To find the biaxial strain in the (100) plane that gives Ba2ZrNbO6 (P4/mmm) a density of 6.92 g/cm³ (within 0.02 g/cm³), I ran VASP with PBEsol at several settings. Keep in mind that the settings are limited to -4.5, -3, -1.5 and 0 %.

The starting point was 0 %, which gave 6.51 g/cm³. So far the value is too low. Since stretching a crystal usually lowers its density, the next setting should be −1.5 %. It gives 6.65 g/cm³. A straight line through the two latest results hits the target near −4.4 %. The nearest setting is −4.5 %, and there the result was 6.93 g/cm³. This lies within the tolerance of the target. The search took three runs.